### Search over biaxial strain in the (001) plane for a target maximum zone-centre phonon frequency without LO shift in MgZnCd2S4 (Pm)

For MgZnCd2S4 (Pm) we set out to find the biaxial strain in the (001) plane at which its maximum zone-centre phonon frequency without LO shift reaches 340.65 cm⁻¹, within 1.00 cm⁻¹, by calculation with PBEsol in the unnamed code. Our runs are restricted to -1.2, 0, +1.2 and +2.4 %, which means any answer must come from among these points.

A first run at +2.4 % yielded 319.99 cm⁻¹. Since the first result was too low and had come from a setting at the edge of the range, every remaining candidate lay on a single side of it. The search moved to 0 %, and this run gave 333.96 cm⁻¹. Drawing a straight line through the two most recent results puts the target near -1.1 %. We therefore chose -1.2 %, which is as close as the settings allow, and found 340.39 cm⁻¹. Since this is within the tolerance, the search was complete.